The question is which biaxial strain in the (001) plane gives GaN (zinc blende) a band gap of 1.47 eV, allowing 0.02 eV. It is settled by PBEsol calculations in the unnamed code. Runs exist for 0, +1, +2 and +3 % only.

Starting at +1 % yields 1.58 eV. Since one run cannot show the direction, a second is made at 0 % after this high value. It returns 1.70 eV. A straight line through the last two runs reaches the target at about +1.9 %. The nearest available setting is +2 %, which gives 1.47 eV. With that, the result lies within the tolerance, and the search stops after three runs.